### Among films with (010) faces, a crystal with the wanted minimum direct gap

One candidate at a time, r2SCAN calculations in the unnamed plane-wave code give the minimum direct gap of 14 films with (010) faces, with the aim of reaching 0.65 eV within 0.10 eV.

Earlier calculations provide the mean nearest-neighbour distance for every candidate, as listed in the table.

| candidate | crystal structure | film | mean nearest-neighbour distance (Å) |
|---|---|---|---|
| TaVO5(010) | P2_1/m | 9.3 Å | 1.7749 |
| YSc3In3Bi2N9(010) | – | 7 Å, Bi at the surface | 2.2707 |
| Al2SiGeO7(010) | Cm | 7.8 Å | 1.7133 |
| Ga2In2Te5S(010) | Cm | 8.3 Å | 2.5566 |
| TlAgTe(010) | Pnma | 4.8 Å | 2.8918 |
| Sc2TeS2(010) | Immm | 10.1 Å | 2.5709 |
| GaInAsP(010) | Cm | 6.2 Å | 2.4317 |
| ZnGaAgSe3(010) | Cm | 6.0 Å | 2.4093 |
| ScTaO4(010) | P2/c | 17.0 Å | 1.9370 |
| ZrGeO4(010) | Cmmm | 6.8 Å | 1.8993 |
| Nb2O5(010) | Pmmn | 12.9 Å | 1.8576 |
| LaInCu2O4(010) | C2/m | 7.3 Å | 1.9040 |
| AlGa3As2P2(010) | Cm | 5.9 Å | 2.3673 |
| AlGaInP3(010) | Imm2 | 4.0 Å | 2.3222 |

Since earlier results for films with (010) faces show that those with a larger mean nearest-neighbour distance mostly have a smaller minimum direct gap, the mean nearest-neighbour distance of each candidate offered a guide to where its minimum direct gap would lie.

Nb2O5(010) is calculated first. Its minimum direct gap is 2.69 eV. The result lies above the target. The next candidate therefore has a larger mean nearest-neighbour distance: Ga2In2Te5S(010), at 2.5566 Å, which gives 1.64 eV. The result is too high. Turning to a larger mean nearest-neighbour distance, the next candidate is TlAgTe(010) (2.8918 Å), which gives 0.71 eV. With a value of 0.71 eV, TlAgTe(010) meets the target of 0.65 eV, after three runs in total.